For Ag2AuBi2 (Cmce), I searched for the pressure that gives a density of 12.580 g/cm³ within 0.010 g/cm³, using PET-OMAD-S in UPET. The setting can only take the values 0, 0.5, 1 and 2 GPa.

Starting at 0 GPa gives 12.285 g/cm³. Current result: too low. Pressure raises the density, so the correction points one way, and 1 GPa is the next run. It gives 12.438 g/cm³. Fitting a line through the last two results puts the target near 1.93 GPa. I ran the nearest setting, 2 GPa: 12.580 g/cm³. That is close enough to 12.580 g/cm³ to be within the tolerance, so no further runs are needed.

The table below lists every run from this procedure in the order it was carried out.

| pressure (GPa) | density (g/cm³) |
|---|---|
| 0 | 12.285 |
| 1 | 12.438 |
| 2 | 12.580 |